Required biaxial strain in the (0001) plane for a target density in Al2GaInO6 (R3)

We need the biaxial strain in the (0001) plane that brings the density of Al2GaInO6 (R3) to 5.599 g/cm³, within 0.010 g/cm³. Runs are made with SevenNet-0 in SevenNet 0.13.0. Runs are possible at -1.5, -0.75, 0, +0.75 and +1.5 % only.

At +0.75 %, the first calculation gives 5.433 g/cm³. The value so far is too low. Since stretching a crystal usually lowers its density, the next setting is 0 %. It gives 5.487 g/cm³.

A straight line through the last two runs reaches the target at about -1.56 %. The nearest available setting is -1.5 %. It gives 5.594 g/cm³. This is within the tolerance. The search ends after three runs.